**Search over strain along [100] under uniaxial stress for a chosen volume per atom of TaNbAsP (Imm2)**

Runs with PBE in Quantum ESPRESSO 7.5 are used to find the strain along [100] under uniaxial stress at which TaNbAsP (Imm2) reaches a volume per atom of 16.882 Å³. A deviation of up to 0.010 Å³ is accepted. Calculations are available only at -1, 0, +1 and +2 %.

Run 1 is at -1 % and gives 16.724 Å³.
A result that is too low calls for a change of setting. The change is chosen because stretching a crystal usually gives it more volume. 0 % is taken next. It yields 16.785 Å³.
The last two runs define a straight line. It meets the target at about +1.6 %. The next run is at +2 %, the nearest available setting, and gives 16.912 Å³.
The results at 0 % and +2 % bracket the target. A run at +1 % lies between them. It yields 16.848 Å³.
Settings +1 % and +2 % are neighbours. One result lies above 16.882 Å³, the other below it. Both are outside the tolerance. The closer result belongs to +2 % and is 16.912 Å³. A linear estimate places the target at about +1.5 %.